## Tuning the volume per atom of Rb2S (antifluorite) by varying the pressure

For Rb2S (antifluorite), which pressure gives a volume per atom of 32.8 Å³, to within 0.4 Å³? Calculations with LDA, run in VASP, will tell us. Calculations are possible at 0, 2, 4, 6 and 8 GPa, but not at any setting in between.

We start at 0 GPa, which gives 35.6 Å³.

The current value is too high, and pressure lowers the volume per atom. This points towards 2 GPa, where the result is 32.9 Å³. That is within the tolerance, so the search finishes after two runs.